Among 8 films with (11-20) faces, the one with a surface energy of 2.4 J/m², within 0.1 J/m², was sought by calculating one candidate after another with SevenNet-l3i5 in SevenNet. Previous calculations supply the mean nearest-neighbour distance for all candidates, listed in the table that follows.

| candidate | crystal structure | film | mean nearest-neighbour distance (Å) |
|---|---|---|---|
| HgZnTe2(11-20) | R3m | 6.8 Å | 2.68 |
| Ti2VCN2(11-20) | P3m1 | 8.9 Å | 1.99 |
| In2PN(11-20) | R3m | 5.7 Å | 2.22 |
| Al2AsP(11-20) | R3m | 9.9 Å | 2.38 |
| PbSb2O6(11-20) | P-31m | 10.8 Å | 2.03 |
| BaCd2BiSb(11-20) | P3m1 | 4.9 Å | 3.02 |
| MnAlNi(11-20) | P6_3/mmc | 8.3 Å | 2.43 |
| ZnCdNiSn(11-20) | P3m1 | 4.2 Å | 2.52 |

The choice of candidates was guided by a trend seen earlier for films with (11-20) faces: where the mean nearest-neighbour distance is larger, the surface energy is mostly lower. The first calculation, for HgZnTe2(11-20), gives a surface energy of 0.1 J/m². Being too low, the result leads to Ti2VCN2(11-20), a candidate with a smaller mean nearest-neighbour distance of 1.99 Å. Its calculation gives 2.4 J/m². That matches 2.4 J/m² within the tolerance, so this crystal is the one being looked for.